Adjusting the biaxial strain in the (100) plane to bring NbPd3 (I4/mmm) to a target in-plane stress

The task is to find the biaxial strain in the (100) plane for which the in-plane stress of NbPd3 (I4/mmm) equals 1.653 GPa, allowing 0.400 GPa. Runs are done with r2SCAN in VASP. The available settings are -1.6, -0.8, +0.8 and +1.6 %. No runs are possible between or beyond them.

Began at -1.6 % and got -4.294 GPa.

The result is too low, and more stretching needs more tensile stress. Moved to +0.8 % accordingly, which gives 1.786 GPa. That meets the target of 1.653 GPa within tolerance. No further runs needed.